Setting the elastic constant C33 of ZrH2 (I4/mmm) through the share of Zr replaced by Ti

Which share of Zr replaced by Ti brings the elastic constant C33 of ZrH2 (I4/mmm) to 155.8 GPa? We accept anything within 0.7 GPa. To find out, we run PBEsol in VASP. There are runs at 0, 25, 75 and 100 %. Those are the only settings we can use.

First try: 25 %. That gives 157.7 GPa. Too high. With only one point, the direction is unclear. A second run at 100 % gives 172.1 GPa. The value moved away from the target. We switch direction and run at 0 %. That gives 154.2 GPa. The search ends without a match. The results for 0 % and 25 % lie on either side of 155.8 GPa. These settings are neighbours, and neither is within the tolerance. 0 % is closest, with 154.2 GPa. Between them, a straight line crosses the target at about 11 %.

This table puts every run from the text in one place. It keeps the order in which they ran.

| share replaced (%) | C33 (GPa) |
|---|---|
| 25 | 157.7 |
| 100 | 172.1 |
| 0 | 154.2 |